The surface energy was to come to 0.91 J/m², within 0.02 J/m², for one of 11 films with (110) faces. The candidates were calculated singly with Stillinger-Weber in LAMMPS.

The candidates, with their mean nearest-neighbour distance from earlier calculations, were as follows.

| candidate | crystal structure | film | mean nearest-neighbour distance (Å) |
|---|---|---|---|
| HgZnTe2(110) | I-42d | 13.4 Å | 2.68 |
| HgS(110) | zinc blende | 12.5 Å | 2.54 |
| CdS(110) | zinc blende | 12.6 Å | 2.53 |
| ZnTe(110) | zinc blende | 10.7 Å | 2.64 |
| CdSe(110) | zinc blende | 10.8 Å | 2.62 |
| Zn2CdS3(110) | Cmc2_1 | 5.8 Å | 2.38 |
| HgSe(110) | zinc blende | 8.8 Å | 2.63 |
| ZnSe(110) | zinc blende | 13.9 Å | 2.45 |
| CdZnS2(110) | I-42d | 7.9 Å | 2.40 |
| Cd3SeS2(110) | Cmc2_1 | 18.8 Å | 2.54 |
| ZnS(110) | zinc blende | 7.6 Å | 2.34 |

For films with (110) faces, a larger mean nearest-neighbour distance had mostly gone with a lower surface energy in earlier results, and this was used to decide which candidate to try.

First, Zn2CdS3(110) was calculated: 1.06 J/m². This was too high, so a crystal with a larger mean nearest-neighbour distance came next: ZnSe(110), whose mean nearest-neighbour distance was 2.45 Å. It gave 0.95 J/m². The result was too high. Next came CdS(110), with a larger mean nearest-neighbour distance of 2.53 Å, which gave 0.92 J/m². Its result matched 0.91 J/m² within the tolerance, which made it the crystal looked for.